**Finding the pressure that brings GdBi2IO4 (P4/mmm) to a chosen volume per atom**

To find where the volume per atom of GdBi2IO4 (P4/mmm) comes to 17.72 Å³, within 0.08 Å³, we vary the pressure and calculate each setting with PET-OMat-S in UPET. Each candidate setting must come from this list: 0, 2, 4 and 6 GPa.

We start at 4 GPa and obtain 18.14 Å³. The current value is too high. It is known that pressure lowers the volume per atom, so the search shifts to 6 GPa and finds 17.68 Å³. This result lies close enough to the target of 17.72 Å³, and the search ends after two runs. If we interpolate between the runs, the setting for exactly 17.72 Å³ is about 5.83 GPa.